Searching over thickness of a film with (11-20) faces for a target band gap in SrCeO3 (P3m1)

Our question: at what thickness of a film with (11-20) faces does the band gap of SrCeO3 (P3m1) reach 1.870 eV, within 0.007 eV? We answer it with PBE calculations in the unnamed plane-wave code. Keep in mind that we cannot pick any setting we like. Runs exist for 3.9, 5.8, 7.7 and 9.6 Å and nothing else.

Our starting point is 3.9 Å. There the value is 1.956 eV.

We started at the extreme setting. The value was too high. So we can only move in one direction, and 5.8 Å comes next. It gives 1.893 eV.

We moved toward the target but stopped short. The next run is at 7.7 Å, further on. The result is 1.865 eV.

This is close enough to the target of 1.870 eV. We stop here.

Below, each run appears once, in the order in which it was made.

```
thickness (Å),band gap (eV)
3.9,1.956
5.8,1.893
7.7,1.865
```